At which pressure does the volume per atom of Zr2Ni (I4/mcm) come to 17.7 Å³, within 0.1 Å³? This is answered by PET-OMAD-S calculations carried out in UPET. The settings available for runs are limited to 0, 1.5, 3 and 6 GPa.

A first run is made at 6 GPa, giving 16.8 Å³. It is known that pressure lowers the volume per atom. With the current value too low, 3 GPa was therefore chosen next, and 17.2 Å³ was obtained. From a straight line through the last two results, the target is expected at about −0.8 GPa. The run at 0 GPa, the nearest possible, gives 17.7 Å³. Since the target is reached within the tolerance, the search is complete.